Which of 14 crystals that contain hydrogen has a band gap of 0.8 eV, within 0.2 eV? The candidates were calculated one at a time with PBEsol+D3(BJ) in GPAW to answer this. The table below lists the volume per atom of each candidate, as known from earlier calculations.

| candidate | structure | volume per atom (Å³) |
|---|---|---|
| CsKNaAlH6 | F-43m | 13.38 |
| AlHO2 | Pnnm | 6.89 |
| InHF2 | P4/mmm | 16.08 |
| AlHO2 | Pmmn | 7.77 |
| AlHO2 | Pnma | 7.25 |
| LiH | rock salt | 7.48 |
| AgHF2 | R-3m | 13.59 |
| AlHO2 | Pmn2_1 | 6.95 |
| LiHF2 | R-3m | 8.42 |
| NaHF2 | R-3m | 11.62 |
| CaH2O2 | P-3m1 | 10.07 |
| MgH2 | rutile | 9.64 |
| Cs2NaAlH6 | Fm-3m | 14.41 |
| NaInH4 | R-3m | 10.60 |

Since earlier results for crystals that contain hydrogen mostly pair a larger volume per atom with a smaller band gap, candidates were chosen with this in mind.

AlHO2 (Pnnm) is taken first, and its band gap comes to 6.2 eV. To bring the value down, the search moves to a larger volume per atom and takes AgHF2 (13.59 Å³), which gives 1.4 eV. A linear estimate based on the last two results suggests a volume per atom of about 14.43 Å³. The nearest remaining candidate is Cs2NaAlH6, at 14.41 Å³, with a result of 2.3 eV. With Cs2NaAlH6, the value moves away from the target rather than toward it, so the volume per atom cannot be the whole story. The search therefore continues. Being too high, the result leads to InHF2, a candidate with a larger volume per atom of 16.08 Å³. Its calculation gives 0.9 eV. That matches 0.8 eV within the tolerance, so this crystal is the one being looked for.